At what pressure does CeO2 (fluorite) reach a mean nearest-neighbour distance of 2.318 Å, within 0.001 Å? I addressed this with a series of PBEsol calculations in GPAW. Calculations can be carried out only at the following settings: 0, 2, 4 and 6 GPa.

I began at 2 GPa and obtained 2.332 Å.

Given that pressure usually brings the atoms closer together, and that the value so far was too high, the appropriate next setting was 6 GPa. At this setting I found 2.318 Å. This lies within the tolerance around the target of 2.318 Å, so I ended the search after two runs.